Calculations with PBEsol in VASP determine the pressure at which the mean nearest-neighbour distance of Ge6Te3Se2S (C2/m) comes to 2.775 Å, within 0.001 Å. The accessible settings are limited to 0, 0.5, 1 and 1.5 GPa.

First run: 0 GPa, with 2.797 Å. The current value is too high. It is known that pressure usually brings the atoms closer together, so the search moves to 1 GPa and obtains 2.782 Å. A straight line through the last two runs reaches the target at about 1.47 GPa. The nearest available setting, 1.5 GPa, gives 2.776 Å. The target 2.775 Å is met within the tolerance, which ends the search after three runs.